Which of 8 crystals that contain magnesium has a volume per atom of 26.421 Å³, within 0.200 Å³? To answer this, the volume per atom is computed for each candidate in turn, with PET-OMat-S in UPET.

The mean atomic mass of each candidate is already known and is listed below.

| candidate | mean atomic mass (u) |
|---|---|
| Mg4CdO5 (Immm) | 29 |
| MgCd2SeS2 (P3m1) | 65 |
| Mg5Al (P2/m) | 25 |
| Mg5HgS6 (P3m1) | 43 |
| Mg4TeSeS2 (Cmmm) | 46 |
| MgHgS2 (P6_3mc) | 72 |
| MgSiSe3 (R-3) | 58 |
| Mg4Te3Se (P3m1) | 70 |

The choice was guided by a trend found in earlier results for crystals that contain magnesium: where the mean atomic mass is higher, the volume per atom is mostly larger as well.

The first calculation, for Mg4Te3Se, yields a volume per atom of 32.524 Å³. The value exceeds the target. The next candidate therefore has a lower mean atomic mass: Mg4TeSeS2, at 46 u, which gives 20.928 Å³. By a straight line through the last two points, the target corresponds to a mean atomic mass of about 57 u. MgSiSe3, with 58 u, is the closest of the remaining crystals and gives 21.740 Å³. To raise the result, a candidate with a higher mean atomic mass is selected: MgCd2SeS2 (65 u), giving 26.335 Å³. This crystal is therefore the one sought.